The volume per atom of AlAgO2 (P6_3/mmc) should reach 11.108 Å³, within 0.010 Å³. The strain along [0001] under uniaxial stress needed for this is found from PBEsol calculations in the unnamed code. Calculations are available only at the following settings: 0, +1, +2 and +3 %.

A first run is made at 0 %. It gives 10.957 Å³. The result is too low, and because stretching a crystal usually gives it more volume, the next setting is +1 %. It yields 11.027 Å³. By a linear estimate, the target lies at about +2.2 %. The next run uses the nearest available setting, +2 %, and gives 11.102 Å³. The target of 11.108 Å³ is thus met within the tolerance, and the search stops here.